Which of 11 crystals that contain oxygen has a band gap of 7.5 eV, to within 0.3 eV? To answer this, the band gap is calculated for one candidate at a time, with HSE06 in VASP. The geometries were not relaxed with the method used here but beforehand with PBE.

The mean atomic mass is already known for every candidate and is listed in the table below.

```
candidate          mean atomic mass (u)
Si2CO6 (C222)                      18.2
SnSiO4 (P-3m1)                     35.1
SiO2 (Pna2_1)                      20.0
ScTaSi2O8 (I-4m2)                  34.2
TiO2 (Pbcn)                        26.6
LiNbSO (Pmm2)                      37.0
LaAuO2 (P-6m2)                     92.0
LaTiBiO6 (P312)                    54.6
YTaO4 (P-4m2)                      55.6
Ta3NbO10 (Amm2)                    56.8
TiSnPb2O6 (Pmm2)                   67.7
```

For crystals that contain oxygen, previous results indicate that the band gap is mostly smaller where the mean atomic mass is higher. The search makes use of this when choosing the next crystal.

For the first candidate, LiNbSO, the band gap comes out at 0.0 eV. The result is below the target. We therefore move to a lower mean atomic mass and take Si2CO6 (18.2 u), which gives 7.7 eV. This crystal meets the requirement, and the search is complete.